We require a crystal, from 10 crystals of space group R3m that contain palladium, whose maximum atomic spin moment is 2.715 μB (tolerance 0.080 μB). Each candidate is calculated in turn with VASP at the PBEsol level. For each candidate, the density of states near the Fermi level from previous calculations is tabulated below.

| candidate | DOS within 0.2 eV of the Fermi level (states/eV per atom) |
|---|---|
| CoPdTeO | 0.658 |
| Ni2PdPt | 1.541 |
| Co2NiPd2 | 1.184 |
| FeCo2Pd2 | 0.982 |
| FeNiPdPt | 1.004 |
| CoNi2Pd | 1.280 |
| AlFe4Pd2Bi | 0.696 |
| CoNi2Pd2 | 1.339 |
| FeNi2Pd | 1.206 |
| Ni4PdPt2 | 1.623 |

Earlier results for crystals of space group R3m that contain palladium show that those with a higher density of states near the Fermi level mostly have a smaller maximum atomic spin moment. This guides the choice of candidates. First candidate: CoNi2Pd, giving a maximum atomic spin moment of 1.780 μB. This is below the target, so a crystal with a lower density of states near the Fermi level was chosen next: FeCo2Pd2, whose density of states near the Fermi level is 0.982 states/eV per atom. It gives 2.725 μB. This crystal fits the target, and the search stops here.